Density of Mo4Te2Se3S3 (P3m1) as a function of biaxial strain in the (0001) plane

Search for the biaxial strain in the (0001) plane that brings the density of Mo4Te2Se3S3 (P3m1) to 6.676 g/cm³, within 0.020 g/cm³. The values are calculated with PET-OMat-S+D3(BJ) in UPET. The set of possible settings is fixed. It consists of 0, +0.8, +1.6 and +2.4 %.

The search begins at 0 %, with a result of 6.780 g/cm³. Because stretching a crystal usually lowers its density and the current value is too high, the next setting to try is +1.6 %. This yields 6.628 g/cm³. Draw a straight line through the last two results. It meets the target at roughly +1.09 %. Next run: +0.8 %, giving 6.703 g/cm³. Neighbouring settings +0.8 % and +1.6 % bracket the target 6.676 g/cm³. Both results miss the tolerance. So no available setting works. The nearest result belongs to +0.8 %: 6.703 g/cm³. Interpolating linearly gives about +1.09 %.

The runs described so far are listed below in order.

```
strain (%)  density (g/cm³)
0                     6.780
1.6                   6.628
0.8                   6.703
```